## Finding the share of P replaced by N that gives TaNbP2 (Imm2) a chosen lattice parameter c

The aim here is to find the share of P replaced by N at which the lattice parameter c of TaNbP2 (Imm2) reaches 3.136 Å, to within 0.020 Å. This was done with calculations using PBEsol in VASP. For this part of the report, the only settings that could be modelled were 0, 25, 50, 75 and 100 %.

The search began with a run at 25 %, giving 3.184 Å. This is too high, and one run does not show which way to go, so a second run was made at 50 %. It gives 3.142 Å. This is within the tolerance, so the search ended here.